At which pressure does the lattice parameter a of TiTaAl2 (Pmmm) reach 2.795 Å, within 0.002 Å? I answer this with PBEsol calculations in VASP. Runs are available at 0, 1.5, 3 and 6 GPa and at no other settings.

I start at 0 GPa and obtain 2.813 Å. My current result is too high, and pressure usually shortens the lattice parameters. I therefore chose 1.5 GPa and obtained 2.804 Å. A straight line through the last two runs reaches the target at about 3.0 GPa. The nearest available setting is 3 GPa, which gives 2.796 Å. The value is close enough to 2.795 Å, so I end the search after three runs.